The task is to find the biaxial strain in the (0001) plane for which the volume per atom of Li2TaNbO6 (R-3) equals 10.89 Å³, allowing 0.02 Å³. Runs are done with SevenNet-l3i5 in SevenNet. Calculations are limited to the settings -1, 0, +1 and +2 %.

First run at 0 %: 11.03 Å³. As the value is too high and stretching a crystal usually gives it more volume, the search moves to -1 %. This gives 10.90 Å³. This is close enough to 10.89 Å³, so the search ends here, after two runs.